Among 12 crystals that contain iron, the search looks for one with a Fermi velocity of 5.431 ×10⁵ m/s (within 0.100 ×10⁵ m/s). Each candidate is calculated separately with MS2 in VASP 6.6.1. The calculations use structures that had first been relaxed with PBE.

For every candidate, the mean atomic mass is already known. It is given in the following table.

| candidate | structure | mean atomic mass (u) |
|---|---|---|
| FeCo2 | P-3m1 | 57.90 |
| FeNi | R-3m | 57.27 |
| FeCoB2 | Amm2 | 34.10 |
| FePd2 | P-3m1 | 89.56 |
| FeCo | CsCl type | 57.39 |
| FeCo3 | Cu3Au type | 58.16 |
| FeNi3 | Cu3Au type | 57.98 |
| Mn2FeIr | Heusler | 89.49 |
| FePt2 | P-3m1 | 148.67 |
| FeNi | CsCl type | 57.27 |
| FeCuSe2 | P3m1 | 69.33 |
| FePt3 | Cu3Au type | 160.27 |

Earlier results for crystals that contain iron show that those with a higher mean atomic mass mostly have a higher Fermi velocity. This guides the choice of candidates.

For the first candidate, FeCoB2, the calculation gives 2.748 ×10⁵ m/s. The last result is too low, so a crystal with a higher mean atomic mass is next: FePt2, whose mean atomic mass is 148.67 u. It gives 5.414 ×10⁵ m/s. This crystal meets the target of 5.431 ×10⁵ m/s, which ends the search.